**Search for a wanted density among crystals of space group Amm2 that contain chlorine**

We look for a crystal with a density of 7.055 g/cm³, within 0.200 g/cm³, among 14 crystals of space group Amm2 that contain chlorine. Candidates are calculated one at a time with rev-vdW-DF2, using VASP. The known mean atomic mass of all candidates is listed below.

| candidate | mean atomic mass (u) |
|---|---|
| Ti2I3Cl3 | 72.8 |
| MgNiN2Cl2 | 30.3 |
| InAgBrCl | 84.5 |
| Ru2I3Cl3 | 86.1 |
| K2ICl | 60.1 |
| NaInBrCl | 63.3 |
| Au2ICl | 139.1 |
| Cu2ICl | 72.4 |
| KInBrCl | 67.3 |
| In2ICl | 98.0 |
| Cr2I3Cl3 | 73.9 |
| Tl2ICl | 142.8 |
| MoSiN2Cl4 | 36.7 |
| ZnNiN2Cl2 | 37.2 |

Among crystals of space group Amm2 that contain chlorine, a higher mean atomic mass has mostly gone together with a higher density in earlier results, and the search uses this to choose the next candidate.

We start with Ti2I3Cl3, which gives 4.028 g/cm³.

This is too low, so the next candidate has a higher mean atomic mass: Au2ICl, whose mean atomic mass is 139.1 u. It gives 9.987 g/cm³.

A straight line through the last two results puts the target at a mean atomic mass of about 106.5 u. Of the candidates left, In2ICl comes nearest, at 98.0 u, and it gives 4.831 g/cm³.

Summary of the search: no match was found. The mean atomic mass of the wanted crystal is expected to lie between 98.0 u and 139.1 u, based on the values obtained so far and the selection rule. The untried candidates all fall outside this range. The closest computed value is 4.831 g/cm³, for In2ICl.